Finding the biaxial strain in the (0001) plane that sets the minimum direct gap of Al2SbP (R3m)

For Al2SbP (R3m), the biaxial strain in the (0001) plane is adjusted until the minimum direct gap comes to 0.434 eV, within 0.006 eV. The minimum direct gap is calculated with PBE in GPAW. The input structures had been relaxed with PBEsol. Runs are available only at -1.6, -0.8, 0, +0.8 and +1.6 %.

Starting at -1.6 %, the calculation gives 0.479 eV.

The starting setting was the most extreme one available. Its value exceeded the target. Settings on the far side do not exist, so the search moved the other way. With -0.8 %, the value is 0.453 eV.

The last two runs, joined by a straight line, point to about -0.22 %. The next run is at 0 %, the nearest setting. It gives 0.423 eV.

The search ends without a match. The target of 0.434 eV falls between the results for -0.8 % and 0 %. These are adjacent settings. Neither is within the tolerance. 0 % comes closest, at 0.423 eV. Interpolating linearly gives about -0.29 %.

All runs are listed below in the order they were made.

\begin{tabular}{lr}
\hline
strain (\%) & minimum direct gap (eV) \\
\hline
-1.6 & 0.479 \\
-0.8 & 0.453 \\
0 & 0.423 \\
\hline
\end{tabular}